Which of 9 crystals of space group I4/mmm that contain silicon has an entropy at 298 K of 25.21 J/(K·mol of atoms), within 0.30 J/(K·mol of atoms)? To answer this, the entropy at 298 K is calculated for one candidate at a time with PET-OMAD-S in UPET 0.3.1. For every candidate, the mean atomic mass is known in advance:

| candidate | mean atomic mass (u) |
|---|---|
| YOs2Si2 | 105 |
| ZrNi2Si2 | 53 |
| TaSi2 | 79 |
| ScNi2Si2 | 44 |
| SrCd2Si2 | 74 |
| LaIr2Si2 | 116 |
| SrPd2Si2 | 71 |
| LaRh2Si2 | 80 |
| LaCo2Si2 | 63 |

Previous work on crystals of space group I4/mmm that contain silicon shows that a higher mean atomic mass usually goes with a higher entropy at 298 K. Within crystals of space group I4/mmm that contain silicon, this serves as a guide when choosing which candidate to calculate.

For LaRh2Si2, the first candidate, the entropy at 298 K comes out at 29.11 J/(K·mol of atoms). This is too high, so the next candidate has a lower mean atomic mass: ZrNi2Si2, with 53 u. It gives 25.09 J/(K·mol of atoms). Being within the tolerance, this crystal satisfies the search, and no further candidates are examined.